Using LDA in FLEUR, we calculate the density of states near the Fermi level of 10 crystals of space group P3m1 that contain palladium one at a time until one reaches 1.34 states/eV per atom, within 0.04 states/eV per atom. All structures here are relaxed beforehand with PBEsol. The mean atomic mass is known for all candidates. The table collects it.

| candidate | mean atomic mass (u) |
|---|---|
| InAuPdSn | 134 |
| InAuPdSb | 135 |
| InCuAgPd | 98 |
| Fe2Co5Pd3 | 73 |
| CoNiPd2 | 83 |
| NiAuPd2 | 117 |
| CoNiPd | 75 |
| InAu2Pd | 154 |
| CuAgPdBi | 122 |
| InAuPdGe | 123 |

Among crystals of space group P3m1 that contain palladium, a higher mean atomic mass mostly goes with a lower density of states near the Fermi level, according to earlier results. This guides our next pick.

1. For InAu2Pd, our first candidate, the density of states near the Fermi level is 0.36 states/eV per atom.
2. Too low. A lower mean atomic mass should help, so we try InCuAgPd (98 u) and get 0.37 states/eV per atom.
3. The result falls short, so we pick Fe2Co5Pd3, whose mean atomic mass is lower at 73 u. We obtain 1.36 states/eV per atom.

With this crystal the search is complete after three runs, since it is the one we are looking for.